For GaAlAs2 (P3m1), the share of Al replaced by Sc is sought at which the lattice parameter c comes to 6.734 Å (within 0.020 Å). Calculations with PET-MAD-S 1.6 in UPET were used for this. Only a fixed set of settings can be used for the runs, namely 0, 33.3, 66.7 and 100 %.

At 0 %, a value of 6.602 Å is obtained. 33.3 % was taken next, giving 6.649 Å. This follows because the first run, made at an extreme setting, was too low, so only settings on one side were left. From a straight line through the two most recent results, the target should be met near 94 %. The run was made at 100 %, the nearest possible setting, giving 6.975 Å. The target lies between the results at 33.3 % and 100 %, so 66.7 % is tried next. It gives 6.747 Å. That lies within the tolerance, and no further runs were needed. If the runs are interpolated, exactly 6.734 Å corresponds to about 62.3 %.